## Searching among crystals of space group Pmmn for a chosen density

The task is to pick, from 9 crystals of space group Pmmn, a crystal with a density of 9.5 g/cm³ within 0.2 g/cm³. We calculate the density with PET-OMat-S in UPET, one candidate at a time. The mean atomic mass of each candidate is already known and is listed below.

<table>
<tr><th>candidate</th><th>mean atomic mass (u)</th></tr>
<tr><td>Li2VAlO4</td><td>19.5</td></tr>
<tr><td>InPtSn</td><td>142.9</td></tr>
<tr><td>GaInN2</td><td>53.1</td></tr>
<tr><td>HfGeO4</td><td>52.5</td></tr>
<tr><td>AlCu</td><td>45.3</td></tr>
<tr><td>NiSi</td><td>43.4</td></tr>
<tr><td>TiNiSi2</td><td>40.7</td></tr>
<tr><td>NiCu2Sn</td><td>76.1</td></tr>
<tr><td>HfTiN2</td><td>63.6</td></tr>
</table>

For crystals of space group Pmmn, a higher mean atomic mass mostly goes with a higher density, as earlier results show. We use this to choose among the candidates.

A first calculation for NiSi yields a density of 6.2 g/cm³. This is too low, so we turn to a crystal with a higher mean atomic mass: NiCu2Sn, with 76.1 u. It gives 9.2 g/cm³. That falls short, so a crystal with a higher mean atomic mass is next. For InPtSn, with a mean atomic mass of 142.9 u, we find 10.4 g/cm³. A search of this kind can end without a result, and this one did. The rule that steered the search, together with the values already obtained, places the wanted mean atomic mass between 76.1 u and 142.9 u. None of the remaining candidates lies in that interval, and the closest result, 9.2 g/cm³, belonged to NiCu2Sn.